For Sr2Si (Pnma), the task is to locate the biaxial strain in the (010) plane that gives a volume per atom of 34.20 Å³, with a tolerance of 0.06 Å³. The runs are done with PBE in GPAW. It is worth keeping in mind that the runs are limited to a fixed set of settings, namely -1.5, -0.75, 0, +0.75 and +1.5 %.

The search begins at 0 %, where the value is 33.54 Å³. As stretching a crystal usually gives it more volume, and the present value is too low, the search moves towards +1.5 %. With this setting we obtain 34.19 Å³. This agrees with the target within the tolerance, which concludes the search.